The aim is to find, among 9 crystals of space group P2_13, one with a density of 7.4 g/cm³ within 0.2 g/cm³. Candidates are calculated one at a time with PBEsol in VASP 6.6.1.

The mean atomic mass is already known for each candidate and is listed below.

\begin{tabular}{lr}
\hline
candidate & mean atomic mass (u) \\
\hline
PbSeO & 100.72 \\
MnGe & 63.78 \\
NiAsS & 55.23 \\
NaO3F & 18.00 \\
IrSbTe & 147.19 \\
NiSi & 43.39 \\
MnPb & 131.07 \\
PtSi & 111.58 \\
MnGa & 62.33 \\
\hline
\end{tabular}

The choice is guided by earlier results for crystals of space group P2_13: in these, a higher mean atomic mass mostly accompanies a higher density.

1. The calculation for MnGe, the first candidate, gives a density of 8.3 g/cm³.
2. As the value is above the target, NiAsS is tried next, having a lower mean atomic mass (55.23 u). It yields 6.2 g/cm³.
3. Drawing a straight line through the two latest results gives a mean atomic mass of about 60.12 u. MnGa, with 62.33 u, is closest among those left and yields 8.0 g/cm³.

The search ends here without a match. On the results so far and the rule guiding the search, the sought crystal should have a mean atomic mass between 55.23 u and 62.33 u, but none of the untried candidates falls in that range. The nearest result was that of MnGa, at 8.0 g/cm³.